Finding the share of Nb replaced by Ta that gives Nb4CN (P2_1/m) a target maximum zone-centre vibration frequency

Which share of Nb replaced by Ta brings the maximum zone-centre vibration frequency of Nb4CN (P2_1/m) to 647.87 cm⁻¹, give or take 3.00 cm⁻¹? The answer comes from PET-OMat-S calculations in UPET 0.3.1. Results are available for 12.5, 62.5, 87.5 and 100 %, and nowhere in between.

First, at 62.5 %: 656.09 cm⁻¹.

This is too high, and one run does not show which way to go, so a second run follows at 100 %. It gives 657.40 cm⁻¹.

The last step went the wrong way, so the next run is on the other side, at 12.5 %. It gives 640.30 cm⁻¹.

No setting meets the tolerance. The target of 647.87 cm⁻¹ lies between the results for 12.5 % and 62.5 %, which are neighbouring settings, but neither is close enough. The closer one is 12.5 %, with 640.30 cm⁻¹. A straight line between the two results reaches the target at about 36 %.